A target lattice parameter c of 9.082 Å for Sn2Sb2Se5 (Cm), within 0.004 Å, is approached by varying the share of Sb replaced by In, with each run computed using PBEsol in VASP 6.6.1. Runs could be performed at 0, 25, 50, 75 and 100 % only.

The first run, at 0 %, gives 9.193 Å. The value from the first run at an extreme setting was found to be too high, which left settings on one side only. 50 % was taken next and gave 9.090 Å. The direction is confirmed but the distance is too short, so the next run is placed at 75 %. It results in 9.081 Å. This result is within the tolerance, so the search was concluded.

The calculations described above are collected below, ordered as they were performed.

```
share replaced (%)  c (Å)
0                   9.193
50                  9.090
75                  9.081
```